Which pressure gives NiSi2 (fluorite) the wanted Drude plasma energy

r2SCAN calculations in the unnamed code are used to find the pressure that gives NiSi2 (fluorite) a Drude plasma energy of 5.277 eV. A result within 0.010 eV counts as a match. No setting other than 0, 5, 10, 15 and 20 GPa is open for a run.

The search starts at 0 GPa. The result there is 5.321 eV. The search began at the end of the range. That first value was too high. So the remaining settings all lie on one side. Next comes 10 GPa, which gives 5.209 eV. The last two points, joined by a straight line, meet the target at about 3.9 GPa. The closest setting on offer is 5 GPa. There the value is 5.281 eV. This is within the tolerance of the target. The search ends.